The aim of this search is to find the strain along [001] under uniaxial stress at which the band gap of BaTiO3 (Amm2) reaches 2.718 eV, within 0.009 eV. Each run is an r2SCAN calculation in Quantum ESPRESSO 7.5. Before these calculations, the structures had been relaxed with a different method, PBEsol. Calculations are possible at -1.5, -0.75, 0, +0.75 and +1.5 %. Settings in between these values are not covered.

At 0 %, the first calculation gives 2.676 eV. This is below the target, and a single run does not show which way to move, so a second run is made at +0.75 %. It gives 2.724 eV. This result is within the tolerance, so the search ends here.